We look for the share of Hf replaced by Zr that gives HfB2 (P6/mmm) a Debye temperature of 727.71 K, within 10.00 K, using PBEsol calculations in VASP. Runs can only be set up at the following settings: 0, 33.3, 66.7 and 100 %.

The search begins at 100 %, which gives 942.07 K. Since the starting setting was an extreme one and its result came out too high, the search can only move in one direction. Trying 66.7 % gives 845.94 K. Next, a linear estimate from the last two runs gives about 26 %, so the run is made at 33.3 %. It gives 775.95 K. The last two runs, joined by a straight line, point to about 10 %. At 0 %, the nearest setting available, the result is 722.05 K. This result lies within the tolerance, and the search ends here.